Which of the crystals that contain bismuth reaches the wanted mean nearest-neighbour distance

Calculations with PET-MAD-S 1.6 in UPET 0.3.1 are used to find which of 12 crystals that contain bismuth has a mean nearest-neighbour distance of 2.808 Å. Candidates are taken one by one, and a deviation of up to 0.050 Å is accepted. The table below gives the mean atomic mass of each candidate, known in advance.

| candidate | mean atomic mass (u) |
|---|---|
| LiAg2Bi (Heusler) | 107.92 |
| AlGaBiP (Pmm2) | 84.16 |
| Si2Bi2O (I4/mmm) | 98.03 |
| Ni2BiAs (P-6m2) | 100.32 |
| Cs3KAg2BiSb (Pm) | 123.04 |
| NaBiF4 (R-3m) | 51.33 |
| InBi2N3 (P-3m1) | 95.80 |
| BaBi2 (P6/mmm) | 185.10 |
| PdBi (CsCl type) | 157.70 |
| Na2CuBiF6 (P4/mmm) | 43.25 |
| GaBiN2 (P-4m2) | 76.68 |
| AlCo2Bi (P2_1) | 88.46 |

In crystals that contain bismuth, as earlier results show, the mean nearest-neighbour distance mostly rises with the mean atomic mass: a higher mean atomic mass goes with a larger mean nearest-neighbour distance. This guides the search. Cs3KAg2BiSb is calculated first. The result is 3.266 Å. The result is above the target. A crystal with a lower mean atomic mass is next, GaBiN2 at 76.68 u, and it gives 2.088 Å. A straight line through the last two results reaches the target at a mean atomic mass near 105.02 u. Next is LiAg2Bi, closest at 107.92 u, which gives 2.976 Å. By a linear estimate from the last two results, the target lies near a mean atomic mass of 102.01 u. The closest candidate left is Ni2BiAs (100.32 u). It gives 2.482 Å. The search ends without a match. Based on the results so far and the rule that guided the search, the wanted crystal should have a mean atomic mass between 100.32 u and 107.92 u. None of the untried candidates falls in that range. The closest result was that of LiAg2Bi, at 2.976 Å.